Among crystals of space group Cm: finding a crystal with a given band gap

The question was which of 9 crystals of space group Cm had a band gap of 0.85 eV, within 0.09 eV. We calculated the band gap one candidate at a time, with HSE06 in VASP. The crystal structures had been relaxed with PBEsol before these calculations.

The mean atomic mass was already known for every candidate. It is listed below.

```
candidate     mean atomic mass (u)
Cd4Se3S                       89.8
MnCdSe2                       81.3
GeSnBi2Te5                   138.6
ZnCd2HgTe4                   125.1
ScGe2BiTe4Se                 109.8
AlGa3Bi2SbP                  100.9
Sc3GaN4                       32.6
Hg4SeS3                      122.2
TaNbP2                        84.0
```

The choice followed earlier results for crystals of space group Cm. In these, the band gap was mostly smaller where the mean atomic mass was higher.

1. We started with Cd4Se3S. It gave 1.74 eV.
2. Above the target. A crystal with a higher mean atomic mass was needed. We took Hg4SeS3 (122.2 u), which gave 0.32 eV.
3. We drew a straight line through the last two results. It reached the target at a mean atomic mass of about 110.1 u. The closest remaining candidate was ScGe2BiTe4Se (109.8 u). It gave 0.90 eV.

This was the crystal we were looking for. The search stopped.